# Which of the crystals of space group Immm has the wanted band gap

Which of 16 crystals of space group Immm has a band gap of 1.256 eV, within 0.080 eV? To find out, I calculated the band gap with LDA in GPAW for one candidate after another. All structures come from an earlier relaxation with r2SCAN, and I used them as they were. The table below gives the known mean atomic mass of every candidate.

| candidate | mean atomic mass (u) |
|---|---|
| VSn3O8 | 44.59 |
| ZrSi2O6 | 27.04 |
| Cd3Se2S | 87.87 |
| Y2TaP3O | 66.81 |
| ScAl2N3 | 23.49 |
| CuAgAu2Sn2 | 133.80 |
| Hf2TiO6 | 55.65 |
| Na2NiO2 | 27.33 |
| Hf2SnO6 | 63.52 |
| Hf3SnO8 | 65.18 |
| Ag3SCl2 | 71.10 |
| Ge2PbSe3 | 98.23 |
| Ge2PbTe3 | 122.54 |
| Ti3CN2 | 30.60 |
| CuBiO2 | 76.13 |
| BiSbSe3 | 113.53 |

Among crystals of space group Immm, the earlier calculations mostly pair a higher mean atomic mass with a smaller band gap. I applied this rule only to crystals of space group Immm when choosing the next candidate.

First I calculated Y2TaP3O and got 0.000 eV. That is too low, so I moved to a crystal with a lower mean atomic mass: ScAl2N3, at 23.49 u. It gave 1.202 eV. This crystal is the one I was looking for, so the search ends here.